For Al2InN3 (Cm), we want to find the biaxial strain in the (010) plane at which the minimum direct gap comes to 1.55 eV, within 0.04 eV. We answer this with calculations using PBE+D4 in CP2K 2026.2. These calculations did not relax the structures themselves. The structures had already been relaxed with PBE. Before we look for an answer, keep in mind that calculations can only be run at a fixed set of settings, namely -2.4, -1.2, 0, +1.2 and +2.4 %.

To start, we run the calculation at 0 %. It gives 1.83 eV. The result is higher than we want, but one run cannot tell us the direction to take. We therefore make a second run at -2.4 %, which gives 2.05 eV. A straight line through the last two runs reaches the target at about +3.1 %. The nearest setting available is +2.4 %, and it gives 1.43 eV. If we draw a straight line through the last two results, it meets the target at roughly +1.5 %. We take the closest available setting, +1.2 %, and get 1.63 eV. The search ends without a matching setting. The target of 1.55 eV lies between the results for +1.2 % and +2.4 %, which are neighbouring settings, but neither result is within the tolerance. The closer of the two is +1.2 %, with 1.63 eV. A straight line between the two results would reach the target at about +1.7 %.